**Adjusting strain along [111] under uniaxial stress to reach a specified volume per atom in Al2Ir (antifluorite)**

At which strain along [111] under uniaxial stress does the volume per atom of Al2Ir (antifluorite) reach 16.789 Å³, within 0.010 Å³? Calculations with r2SCAN in VASP are used to find it. Only the settings -2, -1, 0, +1 and +2 % are available for runs.

The first run, at 0 %, gives 16.689 Å³. Because stretching a crystal usually gives it more volume, a value that is too low calls for a move toward +2 %. That run gives 16.788 Å³. With 16.788 Å³ at +2 %, the target is met after two runs.